Goal: a transverse strain of −0.156 % for TiSn3Se4S4 (P3m1), within 0.020 %, by adjusting the strain along [0001] under uniaxial stress. All runs use PBE+D3(BJ) in VASP 6.6.1. Runs are possible at -2, -1, +1 and +2 %, and at no settings outside this list.

The first run, at +1 %, gives −0.085 %. At this point the result was too high. It is known that a crystal that is stretched in one direction usually shrinks across it, so the next run used +2 % and gave −0.158 %. The search is complete after two runs, as the result falls within the tolerance.